A search was made for the pressure that brought the lattice parameter a of Ni7Si2Ge2 (P3m1) to 3.904 Å, within 0.002 Å, using calculations with PET-OMat-S in UPET. Runs were possible only at the following settings: 0, 2, 4, 6 and 8 GPa.

The search began at 8 GPa, where the result was 3.871 Å.

The current value was too low, and because pressure usually shortens the lattice parameters, the search turned to the side this implied. At 4 GPa the result was 3.893 Å.

A straight line through the last two results reached the target at about 2.0 GPa. The nearest available setting was 2 GPa, which gave 3.904 Å.

The value was within the tolerance, so the search concluded after three runs.

The following table records every run in the sequence in which it was carried out.

```
pressure (GPa)  a (Å)
8               3.871
4               3.893
2               3.904
```